**Finding one of the crystals with the cubic Laves structure with the wanted Grüneisen parameter**

We have been working through 14 crystals with the cubic Laves structure to find one with a Grüneisen parameter of 1.998, within 0.040, by calculating the Grüneisen parameter of each candidate in turn with PBEsol in VASP 6.6.1. The table below lists the Debye temperature of the candidates, taken from calculations carried out earlier.

| candidate | elastic Debye temperature (K) |
|---|---|
| BaPt2 | 227 |
| LaNi2 | 260 |
| CaIr2 | 291 |
| CaAl2 | 507 |
| SrAl2 | 395 |
| LaPt2 | 271 |
| LuNi2 | 316 |
| SrIr2 | 258 |
| HfW2 | 308 |
| LuRh2 | 328 |
| NaAg2 | 253 |
| NaPt2 | 310 |
| ScNi2 | 448 |
| LuAl2 | 391 |

The selection was guided by the trend seen earlier for crystals with the cubic Laves structure, in which a higher Debye temperature mostly comes with a smaller Grüneisen parameter. For LaPt2, the first candidate, the Grüneisen parameter turned out to be 2.421. That was higher than wanted, so the search continued with LuRh2, which has a higher Debye temperature at 328 K. Its result was 1.979. With this result the sought crystal had been found, and no further candidates were examined.